We want to find the thickness of a hydrogen-capped film with (110) faces at which SnC (zinc blende) has a minimum direct gap of 2.756 eV, give or take 0.080 eV. To get there we run r2SCAN calculations in VASP 6.6.1. The settings we can run are 3.6, 5.3, 7.1 and 8.9 Å, and those are the only ones available to us.

A first run at 8.9 Å gives 2.054 eV. Starting at the edge of the available settings gave a value below what we want. Nothing lies past that edge, so the search can only continue inward, with 5.3 Å. That run gives 2.808 eV. This result is close enough to the target of 2.756 eV, which ends the search.